Calculations in GPAW with PBE give the minimum direct gap of one candidate at a time. The search covers 15 crystals that contain oxygen. The target is 3.71 eV, within 0.20 eV. All structures come from an earlier relaxation with PBEsol.

We already have the mean atomic mass for all candidates:

| candidate | structure | mean atomic mass (u) |
|---|---|---|
| LiAlO2 | R-3m | 16.5 |
| Hf3TiO8 | Immm | 59.3 |
| ZrTi3O8 | C222 | 30.2 |
| ZrHf2TiO8 | I-4 | 52.0 |
| ZrSn3O6 | P4/mmm | 54.3 |
| WSiO5 | Pm | 41.7 |
| Hf3CO8 | R3m | 56.3 |
| MgTiB2O6 | R-3 | 19.0 |
| HfTi2O6 | C2 | 41.1 |
| CdTiO3 | R3c | 41.7 |
| CdBiBrO2 | P2_1/m | 86.7 |
| Si2GeO6 | C2 | 25.0 |
| TiO2 | P6_3/mmc | 26.6 |
| RbHSO4 | P2_1/c | 26.1 |
| ZrSn2PbO6 | Fm-3m | 63.2 |

Earlier results for crystals that contain oxygen show a trend. Those with a higher mean atomic mass mostly have a smaller minimum direct gap. This guides the choice.

For Hf3CO8, the first candidate, the calculation gives 3.48 eV.

Below target, so the search turns to a lower mean atomic mass. ZrHf2TiO8 has 52.0 u and gives 3.62 eV.

It meets the tolerance. This crystal is the answer, found after two runs.